**Searching among films with (010) faces for a chosen ionisation energy**

The search here runs through 10 films with (010) faces, looking for an ionisation energy of 6.6 eV within 0.1 eV. Each candidate is calculated in turn with PBEsol+D3(BJ), using SIESTA. These values rest on structures that had already been relaxed with a different method, PBEsol.

For every candidate, the band gap is known from previous calculations:

| candidate | crystal structure | film | band gap (eV) |
|---|---|---|---|
| In2Ag3BiO6(010) | C2/m | 5.1 Å | 1.160 |
| GaIn3N4(010) | Cm | 5.2 Å | 0.510 |
| SiGeO4(010) | Cmmm | 6.1 Å | 2.454 |
| ZnCd3Se4(010) | Cm | 4.2 Å | 2.566 |
| Ga4InSb4P(010) | Cm | 8.6 Å | 0.755 |
| Na3AlGeSe(010) | Ima2 | 6.9 Å | 0.724 |
| Mg3ZnO4(010) | C2/m | 4.5 Å | 0.685 |
| Si2N2O(010) | Cmc2_1 | 11.0 Å | 3.112 |
| Al2B2SbAs3(010) | Cm | 9.3 Å | 0.476 |
| Cd2SeS(010) | Pmc2_1 | 7.3 Å | 1.498 |

Among films with (010) faces, a larger band gap has mostly gone together with a higher ionisation energy in earlier results, and that pattern guides the search.

A calculation for Na3AlGeSe(010) opens the search and yields 2.2 eV. Below the target, then. Next in line is Si2N2O(010), chosen for its larger band gap of 3.112 eV, and it gives 6.6 eV. That matches the target of 6.6 eV, so this crystal is the one sought.